Among 8 aluminium-doped crystals that contain tin, a crystal is sought whose change in volume per atom equals -1.619 % to within 0.040 %. Candidates are calculated one after the other with LDA in VASP 6.6.1. The distance to the site's neighbours of each candidate is known from earlier calculations and is listed below.

| candidate | crystal structure | defect | mean distance to neighbours (Å) |
|---|---|---|---|
| Si3Sn | R3m | Al-doped, cell of 28 atoms | 2.41 |
| Si2Ge2SnC | P3m1 | Al-doped, cell of 24 atoms | 2.14 |
| Au5Sn | R32 | Al-doped, cell of 24 atoms | 2.84 |
| Ca3Rh4Sn13 | Pm-3n | Al-doped, cell of 40 atoms | 3.26 |
| MgSnSeS | R3m | Al-doped, cell of 28 atoms | 2.56 |
| HfNiSn | half-Heusler | Al-doped, cell of 24 atoms | 2.54 |
| AgAu2Sn | P-6m2 | Al-doped, cell of 32 atoms | 2.62 |
| ZnCdSn2O6 | R3 | Al-doped, cell of 40 atoms | 2.01 |

Earlier results for aluminium-doped crystals that contain tin show that those with a larger distance to the site's neighbours mostly have a larger change in volume per atom. This guides the choice of candidates.

1. The first candidate is Al-doped ZnCdSn2O6, whose change in volume per atom comes out as -1.681 %.
2. With the value too low, Al-doped Si3Sn is chosen next for its larger distance to the site's neighbours of 2.41 Å. Its result is -1.587 %.

This identifies the crystal sought, after two runs.